### The pressure at which Ni6Pt2Si7Ge (Pm) reaches a given volume per atom

To find the pressure at which Ni6Pt2Si7Ge (Pm) has a volume per atom of 12.22 Å³ (within 0.05 Å³), calculations were run with PBE using the unnamed code. Within this data set, results can only be looked up at 0, 5, 10 and 15 GPa.

Starting at 0 GPa, the calculation gives 13.22 Å³. Because pressure lowers the volume per atom, a value that is too high tells us which side to search next. The next setting is 10 GPa, with a result of 12.53 Å³. A straight line through the last two runs reaches the target at about 14.5 GPa. The nearest available setting is 15 GPa, which gives 12.25 Å³. Since this falls within the tolerance, the search is complete.

Below, the runs described in this section are gathered in one table, kept in the order in which they were made.

```
pressure (GPa)  volume per atom (Å³)
0                              13.22
10                             12.53
15                             12.25
```